# Search for the strain along the line at right angles to a shortest lattice vector under uniaxial stress at which TaVGeS6 (single layer) reaches a given electron affinity

For TaVGeS6 (single layer), the strain along the line at right angles to a shortest lattice vector under uniaxial stress is varied until the electron affinity comes to 5.64 eV within 0.01 eV. Runs use Quantum ESPRESSO with LDA. Calculations can be run at 0, +1.5, +3 and +6 % and at no other settings.

The first run, at 0 %, gives 5.57 eV. Result of the first run, at the edge of the range: too low. The search therefore moves to the only side left and runs +1.5 %, obtaining 5.60 eV. The linear estimate from the last two runs is about +3.5 %. The next run uses the nearest available setting, +3 %, and gives 5.64 eV. With this result inside the tolerance, the search for 5.64 eV is complete.